Searching crystals that contain selenium for a chosen density

Here are 9 crystals that contain selenium. We want one whose density comes to 5.85 g/cm³, within 0.20 g/cm³. Candidates are calculated one after another with AM05 in VASP. We already know the mean atomic mass of all candidates. Here it is:

| candidate | mean atomic mass (u) |
|---|---|
| Zn4Te2SeS (C2) | 78 |
| GaTlSeS (R3m) | 96 |
| InAgGeSe4 (I-4) | 87 |
| Zn4TeSe2S (Pm) | 72 |
| HgPb2Se3 (P-3m1) | 142 |
| Ga3CuP2Se2 (P-4m2) | 62 |
| MgAlGaSe4 (I-4) | 62 |
| CoPd3Te2Se2 (P3m1) | 99 |
| MgCuSe2 (P3m1) | 61 |

Past calculations on crystals that contain selenium point to a trend. A higher mean atomic mass mostly comes with a higher density. This guides the choice of candidates. The first candidate is Zn4Te2SeS. Its density comes out at 5.33 g/cm³. The result falls short. We turn to a crystal with a higher mean atomic mass: InAgGeSe4, at 87 u. Its result is 5.53 g/cm³. The last two results define a straight line. It reaches the target at a mean atomic mass of roughly 101 u. CoPd3Te2Se2, at 99 u, is the nearest candidate left, and it gives 8.92 g/cm³. Drawing a straight line through the last two results suggests a mean atomic mass of about 88 u. Next is GaTlSeS, which comes nearest with 96 u. It returns 7.14 g/cm³. Here the search comes to an end. The results and the guiding rule suggest that the mean atomic mass of the wanted crystal lies between 87 u and 96 u. Every untried candidate lies outside that range. The best result, 5.53 g/cm³, belonged to InAgGeSe4. That closes the search after four runs.